# Search over biaxial strain in the (001) plane for a given strain normal to the plane in Pd8Mo (I4/mmm)

This section looks for the biaxial strain in the (001) plane at which the strain normal to the plane of Pd8Mo (I4/mmm) is 0.892 %, within 0.200 %. All runs use MACE-MPA-0 in MACE. The accessible settings are limited to -1.5, -0.75, +0.75 and +1.5 %, and no intermediate values can be run.

At +0.75 %, the first run gives -0.979 %.

At this stage the value is too low. Given that a crystal that is stretched in a plane usually gets thinner across it, -1.5 % is the setting to try next, and it gives 1.948 %.

From a linear estimate through the last two runs, the target lies near -0.69 %. The run at -0.75 %, the closest available, gives 0.976 %.

Here the result falls within the tolerance, which concludes the search.